### Dependence of the change in volume per atom of NaBiS2 (P4/mmm) on the pressure

The aim is to find the pressure at which the change in volume per atom of NaBiS2 (P4/mmm) reaches −5.243 %, within 0.200 %. Calculations with LDA in CP2K 2026.2 are used to answer this. Calculations are available only at the settings 1, 2, 3 and 4 GPa.

The search begins at 2 GPa, where the result is −2.853 %. The value is above the target, and one result alone does not indicate the direction to go. A second run at 3 GPa gives −4.127 %.

A straight line through the last two runs reaches the target at about 3.9 GPa. The nearest available setting is 4 GPa, which gives −5.314 %. The result falls within the tolerance, which ends the search after three runs.